### Finding the strain along [110] under uniaxial stress that gives AlGaW6 (Pm-3) a chosen uniaxial stress

For AlGaW6 (Pm-3), we look for the strain along [110] under uniaxial stress that gives a uniaxial stress of 6.418 GPa, accepting a deviation of 0.700 GPa. The runs are done with UPET 0.3.1 at the PET-MAD-S 1.6 level. Each run must use one of the settings -2.4, -1.2, +1.2 and +2.4 %. Other settings are not available.

We start at -1.2 % and obtain -3.509 GPa.
Known from physics: more stretching needs more tensile stress. With the current value too low, the search moves to +1.2 % and obtains 3.405 GPa.
A straight line through the last two runs reaches the target at about +2.2 %. The nearest available setting is +2.4 %, which gives 6.714 GPa.
This is within tolerance. The answer is +2.4 %, where the value is 6.714 GPa (target 6.418 GPa, three runs in total).